For Ni3Si (Cu3Au type), the pressure is varied until the lattice parameter a reaches 3.4538 Å within 0.0020 Å. Each run is a PBEsol calculation in SIESTA. No values are stored for settings other than 0, 1.5, 3 and 6 GPa.

First, at 0 GPa: 3.4697 Å. The value so far is too high. Since pressure usually shortens the lattice parameters, the next run uses 3 GPa, which gives 3.4550 Å. Since this lies within the tolerance of the target, no further runs are needed.